Which of 13 films that contain fluorine has an ionisation energy of 7.94 eV, within 0.10 eV? The ionisation energy is calculated for one candidate at a time with r2SCAN in VASP 6.6.1. All calculations start from structures that had been relaxed with PBE. The table lists the band gap of each candidate, taken from earlier calculations.

| candidate | crystal structure | film | band gap (eV) |
|---|---|---|---|
| CsRbClF(110) | P4mm | 6.3 Å | 5.4 |
| Sr3Cl2F4(111) | – | 10 Å, Cl at the surface | 5.9 |
| K2SiF6(110) | Fm-3m | 8.8 Å | 7.7 |
| SrF2(111) | – | 10 Å, F at the surface | 7.1 |
| Si3F(111) | – | 10 Å, H-capped, F at the surface | 1.1 |
| RbF(001) | rock salt | 17.2 Å | 5.7 |
| PbF2(001) | Pnma | 15.7 Å | 4.9 |
| BaZnPF(100) | P4/nmm | 6.3 Å | 1.0 |
| Ca2BrF3(111) | – | 13 Å, Br at the surface | 4.7 |
| K2PtF6(10-10) | P-3m1 | 15.3 Å | 2.9 |
| BaF2(111) | fluorite | 18.0 Å | 6.9 |
| K3Ag2F5(001) | – | 14 Å, Ag at the surface | 2.1 |
| SrCa2F6(110) | – | 10 Å, F at the surface | 7.3 |

The choice is guided by earlier results for films that contain fluorine. In these, a larger band gap mostly comes with a higher ionisation energy. Sr3Cl2F4(111) is calculated first. It gives 8.99 eV. Too high. Ca2BrF3(111) is chosen next for its smaller band gap of 4.7 eV. The result is 7.91 eV. This crystal is the one sought. The search ends.